This record asks which of 8 crystals of three elements has a formation energy of -1.8080 eV/atom, to within 0.0600 eV/atom. The formation energy is calculated for one candidate at a time with PBEsol in Quantum ESPRESSO.

Previous calculations supply the mean nearest-neighbour distance of each candidate, shown in the table that follows.

| candidate | structure | mean nearest-neighbour distance (Å) |
|---|---|---|
| TiSiC2 | R3m | 1.927 |
| TaGaPt | half-Heusler | 2.595 |
| Na2BeO2 | I4/mmm | 1.802 |
| Mg3Cu3P4 | P-43m | 2.393 |
| HfMo3N4 | P-3m1 | 2.174 |
| Ni4SiGe | P-6m2 | 2.322 |
| YAl3N4 | Cm | 1.932 |
| LiPO3 | R-3c | 1.619 |

Earlier results for crystals of three elements show that those with a larger mean nearest-neighbour distance mostly have a higher formation energy, and this guided the choice of candidates.

A first calculation for TaGaPt returns -0.5812 eV/atom.

Too high. Moving to a smaller mean nearest-neighbour distance, the search takes YAl3N4, at 1.932 Å, which returns -1.3406 eV/atom.

As the result exceeds the target, the next candidate has a smaller mean nearest-neighbour distance. Na2BeO2 (1.802 Å) yields -1.7807 eV/atom.

As this is close enough to the target of -1.8080 eV/atom, no further crystals were examined.